For CuSe (P6_3/mmc), the aim is a mean nearest-neighbour distance of 2.416 Å, within 0.002 Å, and the quantity to be varied is the biaxial strain in the (0001) plane. The calculations were carried out at the MACE-MPA-0 level in MACE 0.3.16. Calculations are, however, available only at -0.75, 0, +0.75 and +1.5 %, so the answer must be drawn from these settings alone.

A first calculation at +0.75 % produces 2.406 Å. Because stretching a crystal usually moves its atoms apart, a value that is too low indicates which side of the range to explore. The next run, at +1.5 %, yields 2.416 Å. This agrees with the target of 2.416 Å to within the tolerance, and the search ends after two runs.